Sought is the share of Ge replaced by Sn that brings the bulk modulus of SiGe (Pmma) to 52 GPa, to within 1 GPa, as calculated with PET-OMat-S in UPET. The setting must be one of 0, 25, 50, 75 and 100 %, as no other runs are possible.

To begin, 50 % is tried, giving 62 GPa. One run cannot tell which way lowers the value, so the next is at 25 %. It gives 67 GPa. By a linear estimate from the last two runs, the target lies near 100 %. The closest setting available, 100 %, gives 52 GPa. The search therefore ends here, after three runs, with a result close enough to 52 GPa.